Search over biaxial strain in the (001) plane for a chosen band gap of CaGa4O7 (C2/c)

We want the biaxial strain in the (001) plane at which CaGa4O7 (C2/c) has a band gap of 2.390 eV, to within 0.010 eV. To find it we run PBE in VASP 6.6.1 at several settings. Calculations can be done at -2, -1, 0, +1 and +2 %, and at no other setting.

At 0 % the result is 2.518 eV.
Above target. To learn which way the value moves, we run at +1 % as well and obtain 2.451 eV.
From the last two runs, a straight line predicts the target at roughly +1.9 %. The nearest setting on offer is +2 %. It yields 2.383 eV.
That is within the tolerance, so the search ends here.